**The pressure at which Tl4Pt (Im-3m) reaches a target density**

This section searches for the pressure that brings the density of Tl4Pt (Im-3m) to 12.52 g/cm³, within 0.04 g/cm³. All runs use PBEsol in Quantum ESPRESSO 7.5. We can only run the calculations at 0, 1, 2, 3 and 4 GPa.

We begin with a run at 4 GPa, which gives 12.83 g/cm³. The current value is too high, and pressure raises the density. The next setting is therefore 2 GPa. It returns 12.44 g/cm³. Because one result at 2 GPa and one at 4 GPa enclose the target, we place the next run at 3 GPa, between them, which gives 12.64 g/cm³. The search ends here without a setting that works. Between 2 GPa and 3 GPa the result crosses 12.52 g/cm³, but both values fall outside the tolerance. Of the two, 2 GPa comes closest with 12.44 g/cm³. A straight line between them hits the target at roughly 2.4 GPa.